Among 13 crystals of space group Fm-3m, a crystal with a band gap of 3.931 eV, to within 0.200 eV, was sought. Candidates were calculated one after another with LDA, using GPAW 26.7.0.

For each candidate, the mean nearest-neighbour distance obtained in earlier calculations is listed in the table that follows.

| candidate | mean nearest-neighbour distance (Å) |
|---|---|
| AgW3 | 2.724 |
| K2SnCl6 | 2.634 |
| NaLaHf2O6 | 2.190 |
| Ba2SbAsS6 | 2.621 |
| Cs2AgSbCl6 | 2.801 |
| Ba2TaAlO6 | 2.124 |
| Sr2FeH6 | 1.811 |
| W3Mo | 2.707 |
| Ba2ZrSnO6 | 2.220 |
| Li6CdCl8 | 2.523 |
| Cd6Mo | 2.912 |
| Sr2TiSnO6 | 2.106 |
| Sr2TiMnSe6 | 2.597 |

Among crystals of space group Fm-3m, a larger mean nearest-neighbour distance had been found mostly to go with a smaller band gap in earlier results. The search made use of this trend.

Ba2ZrSnO6 was calculated first, and its band gap was found to be 4.433 eV.

As the value exceeded the target, the next candidate was Li6CdCl8, whose mean nearest-neighbour distance was larger at 2.523 Å. The result was 4.011 eV.

With this result the search was complete, as the crystal met the target.